Which pressure gives Ge2SiN4 (Cc) a lattice parameter a of 6.591 Å, within 0.008 Å? Calculations with PBEsol in GPAW will tell us. The runs available to us cover 0, 4, 8 and 16 GPa, and nothing in between.

The first run, at 0 GPa, gives 6.755 Å. Here is the reasoning. The value is too high, and pressure usually shortens the lattice parameters. Following that, we pick 8 GPa and get 6.673 Å. Put a straight line through the last two results and it crosses the target around 16.0 GPa. The closest setting on offer is 16 GPa, which gives 6.593 Å. So we are within the tolerance of the target and can stop here.